Among 11 point defects in crystals that contain gallium, we seek one whose substitution energy is 1.2 eV, within 0.1 eV. Calculations with PBEsol in VASP check the candidates one at a time.

For each candidate, the change in volume per atom comes from earlier calculations. They are listed here.

```
candidate,crystal structure,defect,change in volume (%)
GaIn3O6,R3,"Pb-doped, cell of 40 atoms",1.329
AlGa5As4P2,Pmm2,"Ge-doped, cell of 24 atoms",0.678
GaAlN2,R3m,"Cd-doped, cell of 28 atoms",3.056
Al4GaN5,R3m,"Ge-doped, cell of 40 atoms",-0.063
AlGa2In2Sb5,Imm2,"Pb-doped, cell of 30 atoms",2.531
Al2GaInSb4,Cm,"Cd-doped, cell of 32 atoms",-0.401
GaInPt,half-Heusler,"Pd-doped, cell of 24 atoms",-0.140
AlGaIn3P5,R3m,"Hg-doped, cell of 40 atoms",0.736
Ga4In2As5P,Pmm2,"Al-doped, cell of 24 atoms",0.040
AlGa3Sb2As2,P-4m2,"Zn-doped, cell of 32 atoms",-0.614
GaN,Cmc2_1,"Mg-doped, −1.2% biaxial strain in the (11-20) plane, cell of 32 atoms",0.583
```

For point defects in crystals that contain gallium, earlier results point one way. When the change in volume per atom is larger, the substitution energy is mostly higher too. That helps decide which candidate to try.

We start with Zn-doped AlGa3Sb2As2. The result is 0.3 eV. Too low. Al-doped Ga4In2As5P has a larger change in volume per atom, namely 0.040 %, so it comes next. It gives -0.3 eV. The rule of thumb fails for Al-doped Ga4In2As5P. Its result lies further off. Clearly the change in volume per atom is not the only factor, so the search goes on. To bring the value up, we need a larger change in volume per atom. Pb-doped GaIn3O6 has 1.329 % and gives 2.1 eV. A linear estimate puts the ideal change in volume per atom at about 0.846 %. Among those left, Hg-doped AlGaIn3P5 is nearest with 0.736 %. It gives 1.5 eV. Fitting a straight line to the last two results gives a change in volume per atom of about 0.440 %. So Mg-doped GaN is next, at 0.583 %. Its result is 1.2 eV. The result is within the tolerance of the target value. This crystal is the answer.